# Matching a wanted volume per atom within crystals that contain arsenic

Task: among 13 crystals that contain arsenic, find one whose volume per atom is 25.79 Å³, within 0.70 Å³. Candidates are computed one after another. We use PBEsol in VASP 6.6.1.

The following table shows the mean atomic mass for each candidate. These values are known in advance.

<table>
<tr><th>candidate</th><th>structure</th><th>mean atomic mass (u)</th></tr>
<tr><td>Al3GaSb2As2</td><td>P3m1</td><td>68</td></tr>
<tr><td>Ca6As2TeC</td><td>P4/mmm</td><td>53</td></tr>
<tr><td>Ca2As2O7</td><td>C2/m</td><td>31</td></tr>
<tr><td>Al4In8SbAsP10</td><td>Cm</td><td>64</td></tr>
<tr><td>Ga2In2SbAs3</td><td>Pm</td><td>89</td></tr>
<tr><td>Zn2Ni2BiAs</td><td>P4mm</td><td>89</td></tr>
<tr><td>Ba3SbAs</td><td>Pm-3m</td><td>122</td></tr>
<tr><td>Ga4AsP3</td><td>R3m</td><td>56</td></tr>
<tr><td>In5As2P3</td><td>C2</td><td>82</td></tr>
<tr><td>Ga6AsN5</td><td>P3m1</td><td>47</td></tr>
<tr><td>Ga2InAs2P</td><td>Imm2</td><td>73</td></tr>
<tr><td>AlGaIn8As10</td><td>Cm</td><td>88</td></tr>
<tr><td>CdGeAs4O2</td><td>P-6m2</td><td>65</td></tr>
</table>

Earlier results for crystals that contain arsenic show a pattern. Those with a higher mean atomic mass mostly have a larger volume per atom. This guides the choice. Ba3SbAs is calculated first. Its volume per atom is 45.85 Å³. This is too high. So a crystal with a lower mean atomic mass comes next. That is Al3GaSb2As2, with a mean atomic mass of 68 u. It gives 26.01 Å³. This matches the target of 25.79 Å³. The crystal sought is found after two runs.